At which pressure does the lattice parameter a of KNaO (half-Heusler) come to 5.78 Å, within 0.03 Å? Calculations with PBEsol in GPAW answer this. Runs are available only at the following settings: 0, 5, 10, 15 and 20 GPa.

A first run at 0 GPa yields 6.00 Å. So far the result is too high. It is known that pressure usually shortens the lattice parameters, which points the search toward 10 GPa. That run gives 5.65 Å. The last two runs, joined by a straight line, give an estimate of about 6.3 GPa. The next run therefore goes to 5 GPa, the nearest available setting, giving 5.79 Å. The result lies within the tolerance, and the search is finished.